# Finding a given ionisation energy among films that contain cadmium

Calculations with r2SCAN in the unnamed code are used, one candidate at a time, to find which of 11 films that contain cadmium reaches an ionisation energy of 5.56 eV, allowing 0.08 eV.

Earlier calculations give the mean nearest-neighbour distance of each candidate, as listed in the table below.

```
candidate          crystal structure    film  mean nearest-neighbour distance (Å)
Zn4CdTeSe4(11-20)                R3m   6.1 Å                                2.453
MgCdTe2(11-20)                  P3m1  11.4 Å                                2.771
Ba2CdAs2(100)                 Cmc2_1   9.1 Å                                2.866
Cd4PbS5(010)                    C2/m   7.8 Å                                2.554
Mg2CdHgTe4(11-20)               P3m1  11.4 Å                                2.773
CdPb4Te5(110)                   I4/m  21.2 Å                                3.042
Cd4TeS3(11-20)                  R-3m   7.8 Å                                2.585
CdSn4Se5(110)                   I4/m  13.2 Å                                2.731
CdF2(111)                   fluorite  15.8 Å                                2.333
Mg2CdSeS2(010)                Cmc2_1   3.6 Å                                2.400
Zn4CdTe4Se(100)                 Imm2   6.4 Å                                2.548
```

For films that contain cadmium, earlier calculations indicate that where the mean nearest-neighbour distance is larger, the ionisation energy is mostly lower. This trend steers the search. First to be calculated is CdSn4Se5(110), which comes out at 4.35 eV. The value is too low, which points to a smaller mean nearest-neighbour distance. The next choice, Zn4CdTe4Se(100) at 2.548 Å, yields 5.57 eV. With this the result falls inside the tolerance, which identifies the crystal that was looked for.